I sought, among 11 crystals of four elements, a crystal with a volume per atom of 26.205 Å³ within 0.400 Å³. The volume per atom was computed with r2SCAN+D3(BJ) in VASP, one candidate at a time. The candidates and their known mean atomic masses are as follows.

```
candidate     structure  mean atomic mass (u)
NbPt2Te3Se3        P3m1                   123
TiPt2Se4S2           Cm                    91
AlBSbN            P-6m2                    43
ScAl2B3N6         P-6m2                    18
Bi4SeS3Cl4           Pm                    96
W2Sn2Te3S5         P3m1                    96
WSnSe2S2          P-6m2                    87
AlBAsN             Amm2                    32
InBiTeS2             Pm                   103
Al3BSb2As2         Amm2                    61
Ga6In2Te3Se5       P3m1                    89
```

Among crystals of four elements, a higher mean atomic mass has mostly gone together with a larger volume per atom in earlier results, and I let this guide my choice.

1. I began with InBiTeS2, for which the volume per atom comes out as 27.253 Å³.
2. Too high. The next choice is therefore Bi4SeS3Cl4, with a lower mean atomic mass of 96 u. Its result is 26.450 Å³.

I stop here, since this crystal meets the target of 26.205 Å³.